Search among crystals of space group Pm-3m for a target transverse speed of sound

The aim was to find, among 16 crystals of space group Pm-3m, one whose transverse speed of sound is 6.2 km/s to within 0.1 km/s. I used PBE in VASP and calculated one candidate at a time.

The known mean atomic mass of the candidates is as follows.

\begin{tabular}{lr}
\hline
candidate & mean atomic mass (u) \\
\hline
Sc3InN & 52.7 \\
Co3PbC & 79.2 \\
Ca3GeN & 41.4 \\
Ti3TaC4 & 46.6 \\
Ca3GeP & 44.8 \\
Pb4TeS3 & 131.6 \\
Na4BrF3 & 28.6 \\
BaCd3O4 & 67.3 \\
AlNi3C & 43.0 \\
La3AlC & 91.1 \\
Yb4S3O & 100.5 \\
Sr4Se3S & 77.4 \\
Sn3PbTe4 & 134.2 \\
Sn4As3P & 91.3 \\
Sc3AlN4 & 27.2 \\
Hf3CrN4 & 80.4 \\
\hline
\end{tabular}

I relied on a trend seen in earlier results for crystals of space group Pm-3m: where the mean atomic mass is higher, the transverse speed of sound mostly falls. My first calculation was for Ca3GeN. The result is 3.5 km/s. That is too low, so I turned next to a crystal with a lower mean atomic mass: Sc3AlN4, whose mean atomic mass is 27.2 u. It gives 6.2 km/s. This crystal meets the target of 6.2 km/s, and I ended the search here.